For BC2N (P222_1), the question is which biaxial strain in the (010) plane brings the volume per atom to 5.77 Å³, within 0.02 Å³. Runs with PBEsol in the unnamed code settle it. We are restricted to the settings -2.4, -1.6, -0.8 and 0 %, since these are the only ones for which calculations can be run.

We begin at -0.8 % and obtain 5.74 Å³.

It helps here to recall that stretching a crystal usually gives it more volume. The value obtained so far is too low, so the next run uses 0 %, on the side this indicates, and yields 5.82 Å³. Here the search finds no suitable setting. The target of 5.77 Å³ falls between the results for -0.8 % and 0 %, yet both miss it by more than the tolerance. The best available choice is -0.8 %, with 5.74 Å³. Linear interpolation between the two results suggests the target would be met at about -0.50 %.